## Finding the biaxial strain in the (0001) plane that gives Al2SbAs (R3m) its wanted strain normal to the plane

We ask at which biaxial strain in the (0001) plane the strain normal to the plane of Al2SbAs (R3m) reaches 0.86 %, within 0.08 %, and answer this with calculations using PBE in VASP 6.6.1. We restrict the runs to -1.6, -0.8, +0.8 and +1.6 %, and no intermediate settings are computed.

A first run at +1.6 % returns -0.78 %. The current result is too low, and a crystal that is stretched in a plane usually gets thinner across it. The next run therefore uses -0.8 % and yields 0.40 %.

A linear estimate places the target at about -1.74 %. Taking the nearest available setting, -1.6 %, we obtain 0.82 %. The value now falls within the tolerance, which ends the search after three runs.

All of these runs appear in the following table, in the order in which they were carried out.

| strain (%) | normal strain (%) |
|---|---|
| 1.6 | -0.78 |
| -0.8 | 0.40 |
| -1.6 | 0.82 |